The aim is a volume per atom of 12.46 Å³ for ZnGeO2 (C2/m), within 0.04 Å³, by changing the pressure. Each setting was calculated with optB88-vdW, using CP2K 2026.2. One thing to be aware of is that the setting cannot be varied freely. Runs are possible at 0, 1.5, 3, 4.5 and 6 GPa and at no other values.

Starting at 1.5 GPa, the value is 12.18 Å³.

The current result is too low, and pressure lowers the volume per atom. Putting those two together, the next setting to try was 0 GPa. It gave 12.45 Å³. That is close enough to 12.46 Å³, so no further runs were needed.